# Which of the point defects in crystals that contain nitrogen meets the defect formation energy requirement

We look for a crystal with a defect formation energy of 1.77 eV, within 0.30 eV, among 15 point defects in crystals that contain nitrogen. Candidates are calculated one at a time with PBEsol, using Quantum ESPRESSO 7.5. Previous calculations provide the outward shift of the neighbours for all candidates, summarised here.

| candidate | crystal structure | defect | mean outward shift of neighbours (Å) |
|---|---|---|---|
| Zr4Al2CN | P-3m1 | C-on-N antisite, cell of 32 atoms | 0.01 |
| ZrHfN2 | P4/mmm | Hf vacancy, cell of 31 atoms | 0.07 |
| MgSiN2 | I-42d | Mg vacancy, cell of 31 atoms | 0.16 |
| Zr4Ru2N | Fd-3m | Zr vacancy (6-fold site), cell of 27 atoms | -0.15 |
| Hf4CN2 | Cmme | Hf vacancy (next to 4 N), cell of 27 atoms | 0.07 |
| Zr2TiN3 | P2/m | Ti vacancy, cell of 23 atoms | 0.14 |
| Zr3CN2 | P-3m1 | N-on-C antisite, cell of 36 atoms | 0.01 |
| AlBN2 | R3m | B-on-Al antisite, cell of 52 atoms | -0.20 |
| TaNb3N4 | C2 | Ta-on-Nb antisite (site 2 of 2), cell of 32 atoms | -0.01 |
| ZrTi2N3 | P-3m1 | Zr-on-Ti antisite, cell of 24 atoms | 0.06 |
| Hf3InN4 | Pm-3m | Hf vacancy, cell of 31 atoms | 0.09 |
| Si2GeN4 | Cc | Si vacancy (site 2 of 2), cell of 27 atoms | 0.17 |
| Zr2Hf3N5 | C2/m | Hf-on-Zr antisite, cell of 30 atoms | -0.04 |
| Nb3CN2 | P-6m2 | Nb vacancy (next to 6 N), cell of 23 atoms | 0.11 |
| HfMoN2 | P-6m2 | Mo vacancy, cell of 35 atoms | 0.12 |

Earlier results for point defects in crystals that contain nitrogen show that those with a larger outward shift of the neighbours mostly have a higher defect formation energy. This guides the choice of candidates. First, the Nb vacancy in Nb3CN2 is calculated, giving 4.34 eV. That is too high. A candidate with a smaller outward shift of the neighbours is needed, so the C-on-N antisite in Zr4Al2CN (0.01 Å) comes next and gives 1.82 eV. This crystal meets the requirement, and the search ends here.